Finding the share of As replaced by P that gives AlAs (wurtzite) the lattice parameter a we want

For AlAs (wurtzite), we look for the share of As replaced by P that brings the lattice parameter a to 3.9736 Å, within 0.0070 Å. Each run uses PBEsol in VASP 6.6.1. The settings we can actually compute are 0, 25, 50, 75 and 100 %, and that is the full list.

We begin with 75 %, which gives 3.9000 Å.

We need a higher value but can't tell the direction from one run, so we check 25 %. It gives 3.9738 Å. That is within the tolerance, so we stop here after two runs.